Searching films that contain gallium for a given electron affinity

A crystal is sought among 8 films that contain gallium whose electron affinity lies within 0.020 eV of 3.452 eV. The candidates are calculated in turn with LAK, run in VASP 6.6.1. All calculations used structures previously relaxed with PBEsol.

Earlier calculations give the following values of band gap for the candidates.

| candidate | crystal structure | film | band gap (eV) |
|---|---|---|---|
| AlGaInAs3(11-20) | P3m1 | 8.2 Å | 1.54 |
| AlGaCu2O4(001) | Pnnm | 4.4 Å | 1.08 |
| GaIn4SbAs4(11-20) | R3m | 4.3 Å | 1.72 |
| Al2GaInP4(010) | Cm | 3.9 Å | 2.51 |
| Ga2InSb2P(100) | I-4m2 | 8.5 Å | 0.54 |
| Al2Ga2SbP2Cl3(100) | – | 10 Å, Sb at the surface | 1.77 |
| GaTlTe2(101) | I4/mcm | 10.5 Å | 0.87 |
| Ba3GaN3(0001) | P6_3/m | 5.7 Å | 0.90 |

For films that contain gallium, earlier results suggest that a larger band gap usually comes with a smaller electron affinity, so the choice follows that trend. For AlGaInAs3(11-20), chosen first, the result is 3.833 eV. This is too high, so a crystal with a larger band gap is taken next: Al2Ga2SbP2Cl3(100), with 1.77 eV. It gives 3.466 eV. With a result this close to 3.452 eV, this crystal is the one looked for, and the search is complete.